Below, 12 crystals that contain niobium are examined one at a time until one has a formation energy within 0.09 eV/atom of −0.56 eV/atom. Each formation energy is calculated with PBEsol in the unnamed plane-wave code. For each candidate, the volume per atom from earlier calculations is as follows.

| candidate | volume per atom (Å³) |
|---|---|
| Nb7W (Im-3m) | 17.20 |
| Hf2NbVO8 (I-4) | 10.59 |
| Hf2NbMo3N6 (P-62m) | 10.56 |
| HfNbAl3C4 (P-6m2) | 11.33 |
| TiNbC (R3m) | 13.35 |
| TaNbCN (I-4m2) | 10.73 |
| Ti2NbPt (Heusler) | 15.51 |
| YNbMo2 (P2/m) | 18.38 |
| TaNbAg2O6 (R3) | 11.98 |
| TaNbAg2O6 (R-3) | 11.94 |
| NbMnTlCo (F-43m) | 14.83 |
| Nb3Ir (Pm-3n) | 16.71 |

For crystals that contain niobium, earlier results suggest that a larger volume per atom usually comes with a higher formation energy, and the search follows this.

First we calculate NbMnTlCo, which gives 0.29 eV/atom. Since the result exceeds the target, the next choice is TaNbAg2O6 (R-3), whose volume per atom of 11.94 Å³ is smaller. It yields −1.95 eV/atom. Drawing a straight line through the last two results, we expect the target near a volume per atom of 13.73 Å³. TiNbC, with 13.35 Å³, is the nearest remaining candidate and gives −0.61 eV/atom. So this is the crystal that was looked for, and no further candidates need to be checked.